Among 11 crystals of space group Pmc2_1, we look for one with a formation energy of -1.85 eV/atom within 0.10 eV/atom, calculating candidates one at a time with PBE in VASP 6.6.1. Previously calculated mean nearest-neighbour distances of the candidates are given in the table below.

| candidate | mean nearest-neighbour distance (Å) |
|---|---|
| Ga2PN | 2.0937 |
| Al2PN | 2.0381 |
| In2PN | 2.2975 |
| FeCoNi | 2.4787 |
| AgSbO2 | 2.1833 |
| IrRuGe2 | 2.5015 |
| CaF2 | 2.2842 |
| ZnCdO2 | 2.0567 |
| YNbO4 | 2.0432 |
| AlGaSbN | 2.1522 |
| BaPbS2O8 | 1.6845 |

For crystals of space group Pmc2_1, earlier results indicate that the formation energy is mostly higher where the mean nearest-neighbour distance is larger. This guides the choice.

First, ZnCdO2 is calculated, giving -1.21 eV/atom. Too high. The next candidate has a smaller mean nearest-neighbour distance: Al2PN, at 2.0381 Å, gives -0.83 eV/atom. The result for Al2PN runs against the rule of thumb and lies further from the target, so more than the mean nearest-neighbour distance matters. We continue. Being too high, the result calls for a smaller mean nearest-neighbour distance. BaPbS2O8, with 1.6845 Å, gives -1.86 eV/atom. It is thus the crystal sought, identified after three runs.